## Target mean nearest-neighbour distance of Si (diamond) and the corresponding share of Si replaced by Ge

A mean nearest-neighbour distance of 2.415 Å, within 0.006 Å, was sought for Si (diamond) by varying the share of Si replaced by Ge. All runs were performed with PBEsol in VASP. The settings available for the runs are limited to 0, 25, 50, 87.5 and 100 %.

A first run was made at 25 % and gave 2.368 Å. As the value was too low and the direction of change was not yet known, a second run was made at 50 %. It gave 2.398 Å.

The direction proved correct but the step too small, and a further run at 87.5 % gave 2.426 Å. No setting was found to meet the target. Results for 50 % and 87.5 %, which are adjacent among the available settings, enclose 2.415 Å, yet both lie outside the tolerance. Linear interpolation places the target near 73 %. The closest result, 2.426 Å, was obtained for 87.5 %.

In the following table, each run is listed in the order of its execution.

| share replaced (%) | mean nearest-neighbour distance (Å) |
|---|---|
| 25 | 2.368 |
| 50 | 2.398 |
| 87.5 | 2.426 |